We want to find the pressure at which Ga3AlAs4 (P3m1) has a change in volume per atom of -4.193 %, with a tolerance of 0.200 %. To do this, we run PBE calculations in GPAW 26.7.0 at several settings. The calculations can only be run at the following settings: 1, 2, 3 and 4 GPa.

Our first calculation is at 4 GPa. The result is -5.364 %. With the starting setting at one extreme and its result too low, the remaining options all lay in one direction. Following that direction, 2 GPa was run next and gave -2.885 %. The last two runs define a straight line, and it meets the target at about 3.1 GPa. Since 3 GPa is the nearest setting we can use, we run there and find -4.168 %. This result meets the target within the tolerance, so we stopped the search at this point.